Tuning the maximum zone-centre phonon frequency without LO shift of LiCl (rock salt) by strain along [111] under uniaxial stress

The strain along [111] under uniaxial stress is sought at which the maximum zone-centre phonon frequency without LO shift of LiCl (rock salt) comes to 187.3 cm⁻¹, to within 0.7 cm⁻¹. Runs use PET-MAD-S 1.6 with UPET 0.3.1. The entries for this crystal cover -2, -1, 0, +1 and +2 % and no other settings.

First run: 0 %, giving 189.1 cm⁻¹.

Since the result exceeds the target and a single run cannot show the direction, +1 % is tried next. The result is 187.2 cm⁻¹. This value is close enough to 187.3 cm⁻¹, so no further runs are needed. Total: two runs.